Task: tune the biaxial strain in the (001) plane until TiTa5C6 (C2/m) has a strain normal to the plane of 1.260 %, within 0.300 %. All runs are PET-MAD-S 1.6 in UPET 0.3.1. The available settings are limited to -3, -1.5, +1.5 and +3 %, and the answer must be sought among these.

First run at −3 %: 2.730 %.
The value so far is too high. Since a crystal that is stretched in a plane usually gets thinner across it, the next run uses +1.5 %, which gives −1.436 %.
From a straight line through the two latest results, the target should be near −1.4 %. At −1.5 %, the closest option, the result is 1.439 %.
Close enough to 1.260 %, so we're done.